## Extinction coefficient at 589 nm of Mg4ZnHgAs4 (P3m1) as a function of strain along [0001] under uniaxial stress

This search looks for the strain along [0001] under uniaxial stress that gives Mg4ZnHgAs4 (P3m1) an extinction coefficient at 589 nm of 1.38, with a tolerance of 0.01. All runs use PBEsol in VASP 6.6.1. Runs are available only at -4.5, -3, -1.5 and 0 %.

The run at 0 % comes first and gives 1.58. The starting setting lay at the limit of the range, and its value exceeded the target. All remaining candidates lay on one side of it. −1.5 % was tried next and gave 1.50. Continuing in the same direction, the next run at −3 % gives 1.44. By a straight line through the two latest values, the target lies at about −4.5 %. At −4.5 %, the nearest setting, the result is 1.38. The target of 1.38 is met within the tolerance, and the search is complete.